## Matching a target density within crystals that contain gallium

The task is to find, among 13 crystals that contain gallium, one with a density of 5.332 g/cm³ to within 0.080 g/cm³. I run PBEsol in VASP 6.6.1 for one candidate after another.

The candidates and their known mean atomic mass are as follows.

| candidate | structure | mean atomic mass (u) |
|---|---|---|
| GaAlN2 | I4_1/amd | 31.2 |
| Ga3As2P | P6_3mc | 65.0 |
| GaAgHg2Te4 | I-4 | 136.1 |
| Ga6Sb3As2P | Pm | 80.4 |
| AlGaB2O6 | R32 | 21.4 |
| Zn6AlGa2BN8 | P1 | 37.9 |
| YGaIn2N4 | I-4 | 55.5 |
| AlGa4In2As7 | Imm2 | 75.7 |
| Al2Ga2AsP3 | Amm2 | 45.2 |
| Ga6Sb2AsP3 | Pm | 69.1 |
| Ga2BSb3 | P3m1 | 85.9 |
| Li2GaBiO4 | P-3m1 | 44.6 |
| Ga2In2Sb3N | R3m | 93.5 |

For crystals that contain gallium, earlier results link a higher mean atomic mass to a higher density in most cases. I pick candidates with this in mind. First I calculate GaAgHg2Te4 and get 7.035 g/cm³. Above the target. A crystal with a lower mean atomic mass comes next, AlGa4In2As7 with 75.7 u, giving 5.186 g/cm³. From the last two results, a linear estimate puts the target at a mean atomic mass of about 80.5 u. Among the remaining crystals, Ga6Sb3As2P is closest with 80.4 u. It gives 5.325 g/cm³. That matches the target of 5.332 g/cm³ within the tolerance, and I stop after three runs.